# The search for a given volume per atom among crystals of two elements

This section searches 10 crystals of two elements for one whose volume per atom equals 11.08 Å³, allowing a deviation of 0.70 Å³. Each candidate is calculated separately in VASP with r2SCAN+D3(BJ).

For all candidates, the mean atomic mass is known in advance and is given below.

| candidate | structure | mean atomic mass (u) |
|---|---|---|
| SnP | R3m | 75 |
| ZrBr4 | P2/c | 82 |
| LuS | zinc blende | 104 |
| InAg3 | Cu3Au type | 110 |
| AsS | P-3m1 | 53 |
| BP | wurtzite | 21 |
| HgBr2 | R-3m | 120 |
| SnO2 | P6_3mc | 50 |
| BeS | wurtzite | 21 |
| NbTe2 | C2/m | 116 |

The choice of candidates draws on earlier results for crystals of two elements, which indicate that a higher mean atomic mass mostly goes together with a larger volume per atom.

As the first candidate, InAg3 is calculated, yielding a volume per atom of 17.96 Å³. To lower the result, a candidate with a lower mean atomic mass is selected, namely SnP (75 u). It yields 26.48 Å³. Against the expected tendency, SnP takes the value further from the target. Evidently, the mean atomic mass does not determine the outcome on its own. To lower the result, a candidate with a lower mean atomic mass is selected, namely BP (21 u). It yields 11.50 Å³. This crystal is therefore the one that was sought, and the search ends after three runs.